**Screening crystals that contain aluminium for a given maximum zone-centre phonon frequency without LO shift**

This search runs through 12 crystals that contain aluminium one at a time, calculating the maximum zone-centre phonon frequency without LO shift with PBEsol in Quantum ESPRESSO, until one gives 422 cm⁻¹ within 20 cm⁻¹. The candidates and their known mean atomic masses:

```
candidate,structure,mean atomic mass (u)
AlIn2Sb2P,I-4m2,88.5
ScAl2InN4,R3m,33.7
YAl2Si2,P-3m1,39.8
Al2TeC,P-4m2,48.4
TiAl6W,Cmmm,49.2
Al4PN3,Pm,22.6
Al2AsP,Pmn2_1,40.0
Al2CoPt,Heusler,77.0
YAlN2,P-4m2,36.0
Ga3AlN4,P-43m,36.5
GaAlN2,P4/nmm,31.2
Al3Ga2InN6,P3m1,34.9
```

The choice of the next candidate follows a trend from earlier results for crystals that contain aluminium: where the mean atomic mass is higher, the maximum zone-centre phonon frequency without LO shift is mostly lower.

The search starts with Al3Ga2InN6, which gives 825 cm⁻¹.

Since the value is above the target, the search moves to a higher mean atomic mass. AlIn2Sb2P, at 88.5 u, yields 328 cm⁻¹.

By a linear estimate, the target corresponds to a mean atomic mass of about 78.4 u. Among the remaining crystals, Al2CoPt at 77.0 u is closest. It gives 328 cm⁻¹.

Too low. A crystal with a lower mean atomic mass is chosen, Al2TeC (48.4 u), and gives 653 cm⁻¹.

The result exceeds the target. Next comes TiAl6W, whose mean atomic mass is higher at 49.2 u. Result: 404 cm⁻¹.

The search ends with this crystal.